In this example we search among 12 crystals of two elements. The goal is a mean nearest-neighbour distance of 1.871 Å, within 0.040 Å. We run r2SCAN calculations in the unnamed code, one candidate after another.

The table below lists the mean atomic mass of every candidate. These values are already known.

| candidate | mean atomic mass (u) |
|---|---|
| ScIr2 (cubic Laves) | 143.1 |
| Ni3Ge (P6_3/mmc) | 62.2 |
| PtRu3 (Imm2) | 124.6 |
| GeO2 (Pbcn) | 34.9 |
| CuSe (zinc blende) | 71.3 |
| Al2Ru (CdI2 type) | 51.7 |
| Ta2Ni3 (P4/nmm) | 107.6 |
| Ni3C (R-3c) | 47.0 |
| Nb2Pd (P4/nmm) | 97.4 |
| FeAs2 (Pnnm) | 68.6 |
| BAs (rock salt) | 42.9 |
| ZrO2 (C2/m) | 41.1 |

Earlier results for crystals of two elements show a trend. Those with a higher mean atomic mass mostly have a larger mean nearest-neighbour distance. We use this to guide our choice. The search starts at BAs. There the mean nearest-neighbour distance is 2.301 Å. This result is too high. So we pick a crystal with a lower mean atomic mass. We choose GeO2, whose mean atomic mass is 34.9 u. It gives 1.866 Å. That is a match. The crystal meets the target of 1.871 Å, and the search ends after two runs.